# Si3SnO8 (Immm): finding the strain along [100] under uniaxial stress that gives the wanted minimum direct gap

Here we look for a strain along [100] under uniaxial stress that brings the minimum direct gap of Si3SnO8 (Immm) to 3.55 eV. The tolerance is 0.02 eV. The runs use PBEsol in VASP. The calculations can be done at -2.25, -1.5, -0.75 and 0 %. No other settings are available.

First run: at −1.5 %, we get 3.68 eV.

We are above the target, but one run gives no direction. The second run, at −2.25 %, gives 3.76 eV.

The linear estimate from the last two runs is about −0.28 %. The nearest setting is 0 %. There we get 3.52 eV.

One result at −1.5 % and one at 0 % bracket the target. So we go to −0.75 %, in between. It gives 3.60 eV.

So no setting hits the target. The target, 3.55 eV, falls between the results for −0.75 % and 0 %, two neighbouring settings, but both miss by more than the tolerance. The best we have is 0 %, which gives 3.52 eV. A straight line between the two results would reach the target near −0.28 %.